This search asks which of 11 crystals that contain zirconium has a mean nearest-neighbour distance of 2.757 Å, within 0.030 Å. We calculate the mean nearest-neighbour distance with PET-OMat-S in UPET, one candidate at a time. The following table gives the known mean atomic mass for all candidates.

| candidate | structure | mean atomic mass (u) |
|---|---|---|
| ZrFe3Mo3Sn6 | Cmm2 | 97 |
| ZrHf2Cr3N6 | Amm2 | 57 |
| BaSrZr2O6 | Fm-3m | 50 |
| Zr6TeSe5 | P-62m | 89 |
| Zr5HfN8 | R-3m | 53 |
| ZrRu6Si3Ge3 | P-6m2 | 77 |
| ZrTa2SiO8 | P-4m2 | 51 |
| ZrHf2TiN4 | I4/mmm | 69 |
| Ca2ZrFeO6 | Fm-3m | 32 |
| LiZr2InNi | Cmmm | 73 |
| ZrHfFe4 | P-6m2 | 82 |

For crystals that contain zirconium, earlier results link a higher mean atomic mass to a larger mean nearest-neighbour distance in most cases, and the choice of the next candidate follows this trend.

For ZrHfFe4, the first candidate, the calculation yields 2.601 Å. To raise the value, the next candidate is Zr6TeSe5, with a higher mean atomic mass of 89 u. It gives 2.755 Å. This crystal meets the target, and the search ends.